Among 11 crystals that contain oxygen, I searched for one with a mean nearest-neighbour distance of 1.426 Å, within 0.030 Å. The calculations used CHGNet 0.3.0+D3(BJ) in the chgnet package, one candidate per run.

The candidates and their known mean atomic mass:

| candidate | mean atomic mass (u) |
|---|---|
| BaTiO3 (P4mm) | 47 |
| Mg3Zn5O8 (Imm2) | 33 |
| GeO2 (Pa-3) | 35 |
| Sr2HfSnO6 (P4/m) | 57 |
| CO2 (P4_2/mnm) | 15 |
| LaAlO3 (R-3c) | 43 |
| CO2 (C2/c) | 15 |
| CaH2O2 (P-3m1) | 15 |
| CuWO4 (P-1) | 52 |
| SnO2 (rutile) | 50 |
| LiNO3 (R-3c) | 14 |

Earlier results tell us something about crystals that contain oxygen. When the mean atomic mass is higher, the mean nearest-neighbour distance is mostly larger too. I relied on that.

The first candidate is CuWO4. Its mean nearest-neighbour distance comes out as 1.883 Å.

The result is above the target. I moved to a crystal with a lower mean atomic mass, Mg3Zn5O8 with 33 u. It comes out at 1.954 Å.

The rule of thumb doesn't hold for Mg3Zn5O8. Its result moved away from the target, so mean atomic mass is not the whole story. Since the result is above the target, a crystal with a lower mean atomic mass is chosen next. This is LiNO3, whose mean atomic mass is 14 u, and it gives 1.441 Å.

That matches the target of 1.426 Å. The search ends with this crystal, after three runs.